This search looks for the pressure at which the density of ZnS (P6_3mc) comes to 4.223 g/cm³, within 0.009 g/cm³. Each run uses Stillinger-Weber in LAMMPS. Only the values 0, 1.5, 3 and 4.5 GPa can be sampled in the calculations.

At 1.5 GPa, the first run gives 4.167 g/cm³. The value so far is too low. We know that pressure raises the density. The next run therefore used 3 GPa. It gave 4.224 g/cm³. This is within the tolerance of the target. The search ends here. Between the runs, an interpolation puts the exact value of 4.223 g/cm³ at about 2.97 GPa.